For Ge3Sn2Se4S (Cm), the question is at which biaxial strain in the (001) plane the mean nearest-neighbour distance reaches 2.582 Å, within 0.001 Å. Calculations with r2SCAN in VASP 6.6.1 answer it one run at a time. It helps to keep in mind that the calculations cover just -1, -0.5, 0, +0.5 and +1 %, and nothing beyond these settings.

Starting at 0 %, the calculation returns 2.587 Å.

It is known that stretching a crystal usually moves its atoms apart. Because the result obtained so far is too high, the next run uses -1 %, and it yields 2.582 Å.

At -1 % the result is 2.582 Å, which meets the target of 2.582 Å. The search took two runs.